Runs in the unnamed code with r2SCAN are used to find the biaxial strain in the (001) plane at which the strain normal to the plane of LaYGa4Pt4 (P4mm) comes to 2.83 %, to within 0.30 %. No setting other than -2, -1, +1 and +2 % can be run.

First run at +1 %: the result is -1.44 %.

-2 % is tried next because the value so far is too low and a crystal that is stretched in a plane usually gets thinner across it. The result is 2.70 %. This lies close enough to the target of 2.83 %, and the search stops after two runs.